**The minimum direct gap of crystals that contain tin and a search for a chosen value**

The question here was which of the 8 crystals that contain tin reaches a minimum direct gap of 0.7 eV to within 0.1 eV. I used HSE06 in the unnamed code and calculated the candidates one after the other. Before these calculations, I had relaxed the crystal structures with r2SCAN. Since the mean atomic mass was already available for all candidates, I collected it in this table.

| candidate | mean atomic mass (u) |
|---|---|
| ZnSnP2 (I-42d) | 61.5 |
| ZnSnN2 (I-42d) | 53.0 |
| Li2SnF6 (P321) | 27.4 |
| Hf3SnO8 (Cmmm) | 65.2 |
| ZnSnSb2 (I-42d) | 106.9 |
| ZnSnAs2 (I-42d) | 83.5 |
| MgSn2O3 (P3m1) | 51.6 |
| Cd2SiSnP4 (I-4) | 61.9 |

My choice was guided by a trend in earlier results for crystals that contain tin: those with a higher mean atomic mass mostly have a smaller minimum direct gap.

I started with Cd2SiSnP4, which gave 2.0 eV.

Since the result was above the target, I moved to a higher mean atomic mass and tried Hf3SnO8 (65.2 u), which gave 3.7 eV.

With Hf3SnO8, the search moved away from the target instead of closer, so the mean atomic mass is not all that counts. I still went on with the search. To bring the result down, I went to ZnSnAs2, which has a higher mean atomic mass (83.5 u). Its result was 0.7 eV.

So this is the crystal I was searching for, and I stopped at this point.